Which of 13 crystals that contain nickel has a net spin moment per atom of 0.886 μB, within 0.050 μB? The net spin moment per atom was calculated with PBEsol in FLEUR, one candidate at a time. For reference, here is the density of states near the Fermi level of every candidate, taken from previous calculations.

```
candidate            DOS within 0.2 eV of the Fermi level (states/eV per atom)
ZnFeNi2 (Pmmm)                                                           0.670
CoNi2Ir3Si3 (I-4m2)                                                      1.065
Fe2Ni5 (C2/m)                                                            1.044
NiPdPt (P3m1)                                                            1.578
FeNi2Pt (Pmma)                                                           0.777
FeNi (Pmmn)                                                              0.887
Ni3Pd (Pmmm)                                                             1.641
Fe2NiPt (Pmmm)                                                           0.629
AlNi6Au (P4/mmm)                                                         1.199
Fe3CoNi3 (Cm)                                                            0.997
Fe3NiPt3Ir (P2/m)                                                        0.767
CoNi3 (R-3m)                                                             1.222
CoNiCu (C2)                                                              1.169
```

Earlier data on crystals that contain nickel point the way here. Those with a higher density of states near the Fermi level mostly show a smaller net spin moment per atom. The search begins with Ni3Pd, which gives 0.568 μB. Since the value is too low, the next candidate should have a lower density of states near the Fermi level. That is NiPdPt, at 1.578 states/eV per atom, and it yields 0.448 μB. With NiPdPt the value went the wrong way, contrary to the rule of thumb. Clearly the density of states near the Fermi level does not decide everything, and the search goes on. Since the value is too low, the next candidate should have a lower density of states near the Fermi level. That is CoNi3, at 1.222 states/eV per atom, and it yields 0.864 μB. So this is the crystal we were after, and no further candidates need checking.